Which of 11 crystals of space group P3m1 has a band gap of 2.31 eV, within 0.20 eV? The band gap is calculated with HSEsol in VASP 6.6.1, one candidate at a time. All calculations use structures previously relaxed with r2SCAN. The candidates and their known mean atomic masses:

| candidate | mean atomic mass (u) |
|---|---|
| ScInN2 | 46.95 |
| AlInBN3 | 32.44 |
| ZrHfAlN3 | 56.45 |
| Al5BN6 | 19.15 |
| LaZnAuBi2 | 163.84 |
| AlIn2Bi3 | 147.26 |
| TiSi2GeO8 | 25.39 |
| GaIn2N3 | 56.90 |
| Zn3HgSe2S2 | 77.35 |
| Al4In2BiAs4P | 73.10 |
| ZnSiN2 | 30.37 |

The choice draws on earlier results for crystals of space group P3m1: there, a higher mean atomic mass usually comes with a smaller band gap. For ZrHfAlN3, the first candidate, the band gap comes out as 0.00 eV. Too low, so the search moves to a lower mean atomic mass and takes Al5BN6 (19.15 u), which yields 5.53 eV. Linear estimate: a mean atomic mass of about 40.87 u. Nearest remaining candidate: ScInN2, at 46.95 u, giving 2.21 eV. This crystal fits the target, and no further candidates are needed.